### YRu2Si2 (I4/mmm) and the pressure needed for a target density

This search asks which pressure gives YRu2Si2 (I4/mmm) a density of 7.07 g/cm³, to within 0.02 g/cm³. Each step is a PET-OMat-S calculation in UPET. Each candidate setting must come from this list: 0, 4, 8 and 12 GPa.

The first run, at 0 GPa, gives 6.90 g/cm³.

The value so far is too low. Since pressure raises the density, the next run moves to 8 GPa, which gives 7.23 g/cm³.

Fitting a straight line to the last two runs, we expect the target at about 4.1 GPa. The run at 4 GPa, the nearest setting, returns 7.07 g/cm³.

This one is within the tolerance, and the search finishes.